**On locating a prescribed effective electron mass among crystals that contain phosphorus**

One of 10 crystals that contain phosphorus with an effective electron mass of 1.33 mₑ, within a tolerance of 0.05 mₑ, is sought. The candidates are calculated in turn with PBE+D3(BJ), using VASP 6.6.1. The table below lists the band gap of the candidates, as obtained in earlier calculations.

```
candidate           band gap (eV)
ScNbP2I2 (Pm)                0.55
B2PN (Cmm2)                  0.60
Al4Ga2Sb3As2P (Pm)           0.35
SnPbP2 (P3m1)                0.46
Al4SbAs2P (Amm2)             0.69
Ca4PI5 (I4/mmm)              1.98
GaAlP2 (P3m1)                1.50
SbPN2Cl4 (Cm)                2.41
GaBP2 (R3m)                  0.37
Al4Ga2Sb3P3 (Pm)             0.38
```

Earlier results for crystals that contain phosphorus show that those with a larger band gap mostly have a larger effective electron mass. This is used to guide the choice of candidates. A value of 0.21 mₑ results for Al4SbAs2P, the first candidate. This result is too low, so a crystal with a larger band gap is taken next: SbPN2Cl4, with a band gap of 2.41 eV. It gives 1.31 mₑ. The search is concluded with SbPN2Cl4, whose value of 1.31 mₑ satisfies the target of 1.33 mₑ.